The aim here is to find which of 9 crystals that contain molybdenum has a minimum direct gap of 3.0 eV within 0.1 eV, calculating the minimum direct gap with HSEsol in the unnamed plane-wave code for one candidate at a time. Before these calculations, all structures were relaxed with rVV10.

Known values of the mean atomic mass for all candidates are collected in the following table.

| candidate | mean atomic mass (u) |
|---|---|
| CrMoO6 (P2_1/m) | 30.49 |
| WMoTe3S (P3m1) | 115.77 |
| WMoTe4 (P-6m2) | 131.70 |
| WMoO6 (P2_1/m) | 46.97 |
| WMo3Te8 (P-6m2) | 124.37 |
| WMo3O12 (Pm) | 41.48 |
| WMo3S8 (P-6m2) | 60.68 |
| WMo3Se8 (P-6m2) | 91.95 |
| WMo3Se6S2 (P3m1) | 84.14 |

For crystals that contain molybdenum, previous results indicate that the minimum direct gap is mostly smaller when the mean atomic mass is higher, and the search made use of this. Starting with WMo3Se6S2, the calculation yields 1.1 eV. Since the result lies below the target, the next candidate has a lower mean atomic mass. It is CrMoO6, at 30.49 u, and it gives 3.0 eV. The value is close enough to 3.0 eV to identify this crystal as the one sought, after two runs.